The task is to find, among 10 crystals that contain indium, a crystal with a band gap of 1.43 eV give or take 0.06 eV. We work through the candidates one by one, using PBEsol in Elk 10.4.9. The atomic positions and cell shapes were relaxed in advance, using LDA.

The table below lists the mean atomic mass of each candidate, which is already known.

```
candidate          mean atomic mass (u)
Ga3InSb4 (P-43m)                 101.38
YInAg2Te4 (I-4)                  116.23
Al2InAs3 (I-4m2)                  65.59
GaIn3Sb4 (P-43m)                 112.65
InAlN2 (Cm)                       42.45
Al2InSb3 (I-4m2)                  89.01
Al2InP3 (I-4m2)                   43.62
InN (rock salt)                   64.41
GaInSb2 (P-4m2)                  107.02
GaInO3 (P6_3/mmc)                 46.51
```

When choosing among crystals that contain indium, it helps that a higher mean atomic mass has mostly gone with a smaller band gap in earlier results for such crystals. We let this guide the search.

Our first calculation is for GaInSb2, with a result of 0.00 eV. The value lies below the target, so we turn to Al2InP3, whose mean atomic mass of 43.62 u is lower. It comes out at 1.43 eV. This crystal matches the target of 1.43 eV, so the search ends after two runs.